# Selection of a crystal by ionisation energy from films with (10-10) faces

Which of 15 films with (10-10) faces has an ionisation energy of 4.9 eV, within 0.1 eV, is determined with HSE06 in VASP 6.6.1, the ionisation energy being calculated for one candidate at a time. Relaxation of the structures had been carried out beforehand with PBEsol.

Values of the band gap, obtained in earlier calculations, are given for each candidate in the following table.

| candidate | crystal structure | film | band gap (eV) |
|---|---|---|---|
| Sn3Se2S(10-10) | P-3m1 | 10.8 Å | 0.530 |
| CdS(10-10) | wurtzite | 14.3 Å | 2.414 |
| Sn3Te2Se(10-10) | P-3m1 | 7.6 Å | 0.811 |
| HgS(10-10) | P6_3mc | 10.8 Å | 0.782 |
| Al3GaIn2N6(10-10) | – | 9 Å, In at the surface | 2.193 |
| SiGe5C6(10-10) | P31m | 4.8 Å | 0.593 |
| BN(10-10) | wurtzite | 4.4 Å | 5.533 |
| Al4As3N(10-10) | – | 14 Å, N at the surface | 1.646 |
| Cd4TeSe3(10-10) | – | 15 Å, Te at the surface | 1.449 |
| Ge(10-10) | P6_3/mmc | 13.9 Å, H-capped | 1.155 |
| SnC(10-10) | wurtzite | 15.4 Å, H-capped | 2.463 |
| InAs(10-10) | wurtzite | 14.9 Å | 1.048 |
| MgO(10-10) | wurtzite | 17.2 Å | 4.398 |
| Na2LiBi(10-10) | – | 9 Å, Li at the surface | 0.325 |
| CuI(10-10) | wurtzite | 14.5 Å | 2.885 |

Earlier results for films with (10-10) faces show that a larger band gap mostly goes with a higher ionisation energy. This is used to guide the choice.

1. As the first candidate, BN(10-10) is calculated, and its ionisation energy comes out as 6.5 eV.
2. As the value is too high, SnC(10-10) is calculated next, its band gap being smaller at 2.463 eV. The result is 4.9 eV.

This crystal is therefore the one sought, and the search is ended.